Let's find, for Ga3In5Se5S3 (Pm), the biaxial strain in the (001) plane at which the volume per atom is 27.501 Å³, allowing 0.050 Å³ either way. The calculations are done with r2SCAN+D3(BJ) in VASP 6.6.1. Here the choice is fixed in advance: a run is possible at 0, +1, +2 and +3 % and at no other setting.

Starting with +2 %, the result is 27.179 Å³. With the value too low, and given that stretching a crystal usually gives it more volume, the next setting to try is +3 %. It gives 27.479 Å³. Close enough to 27.501 Å³, and the search ends after two runs.